For RbCl (rock salt), we vary the pressure until the lattice parameter a matches 6.259 Å within 0.020 Å. All runs use MACE-MPA-0 in MACE. The available settings are limited to 0, 1.5, 3, 4.5 and 6 GPa.

At 0 GPa, the first calculation yields 6.665 Å. We know that pressure usually shortens the lattice parameters. As the present value is too high, the search continues with 1.5 GPa and obtains 6.498 Å.

From a straight line through the two most recent runs, the target lies at roughly 3.6 GPa. At 3 GPa, the closest available setting, we find 6.365 Å. A straight line through the last two runs reaches the target at about 4.2 GPa. The nearest available setting is 4.5 GPa, which gives 6.264 Å. This satisfies the tolerance, and the search concludes.